Question for this entry: at which biaxial strain in the (100) plane does the mean nearest-neighbour distance of PtS (P4_2/mmc) come to 2.288 Å (within 0.003 Å)? I answer it with PBEsol runs in VASP. My runs have to be done at one of -3, -1.5, 0, +1.5 and +3 %.

At 0 % the result is 2.306 Å.

So far the result is too high. I know that stretching a crystal usually moves its atoms apart, so the next setting to try was -1.5 %. It gave 2.288 Å.

Close enough to 2.288 Å. Search done.